# Setting the uniaxial stress of NaAlPt3 (P6/mmm) by adjustment of strain along [0001] under uniaxial stress

At which strain along [0001] under uniaxial stress does the uniaxial stress of NaAlPt3 (P6/mmm) come to -4.905 GPa, within 0.500 GPa? Calculations with PET-OMAD-S, performed in UPET, are used to answer this. Calculations are available only at the following settings: -2, -1, +1 and +2 %.

The starting point is -1 %. The result there is -2.385 GPa.

At this stage the result is too high. It is known that more stretching needs more tensile stress. The search therefore moves to -2 %, where the value is -4.805 GPa.

This meets the tolerance, and the search is complete after two runs.